## Selecting the biaxial strain in the (001) plane for a given volume per atom in FeNi (P4/mmm)

Calculations with CHGNet 0.3.0 in the chgnet package are used to find the biaxial strain in the (001) plane at which the volume per atom of FeNi (P4/mmm) matches 11.156 Å³, with a tolerance of 0.007 Å³. Runs were possible at -1, -0.5, 0, +0.5 and +1 % only, and the discussion below is confined to these settings.

The search begins at -1 %, where the result is 11.106 Å³. At -0.5 %, the calculation gives 11.152 Å³. This setting was selected because the preceding value was too low and because stretching a crystal usually gives it more volume. This is sufficiently close to the target value of 11.156 Å³, and the search ends here.